Maximum zone-centre phonon frequency without LO shift as a selection criterion for crystals that contain tantalum

Calculations with MACE-MPA-0+D3(BJ) in MACE are carried out on 9 crystals that contain tantalum, one at a time, to find one with a maximum zone-centre phonon frequency without LO shift of 762.60 cm⁻¹, within 5.00 cm⁻¹.

Each candidate is listed below together with its mean atomic mass, which is already known.

| candidate | structure | mean atomic mass (u) |
|---|---|---|
| TiTa2SnO8 | I-42m | 55 |
| ScTaPb2O6 | P4/mmm | 74 |
| TaNbAl2O8 | Cm | 38 |
| Li2TaSbO6 | R-3 | 41 |
| TaSbO5 | Amm2 | 55 |
| ScTaO4 | Cmmm | 48 |
| Ba2ScTaO6 | Pmm2 | 60 |
| Sc2TaNbO8 | P2 | 41 |
| Ba2TaGaN4 | P4mm | 73 |

For crystals that contain tantalum, previous results indicate that the maximum zone-centre phonon frequency without LO shift is mostly lower where the mean atomic mass is higher. The next candidate is chosen on this basis.

The first calculation is carried out for Ba2ScTaO6 and yields a maximum zone-centre phonon frequency without LO shift of 749.25 cm⁻¹.

Since the result falls short of the target, the next candidate should have a lower mean atomic mass. TiTa2SnO8, at 55 u, is selected and yields 759.75 cm⁻¹.

This crystal is therefore the one sought, and the search ends after two runs.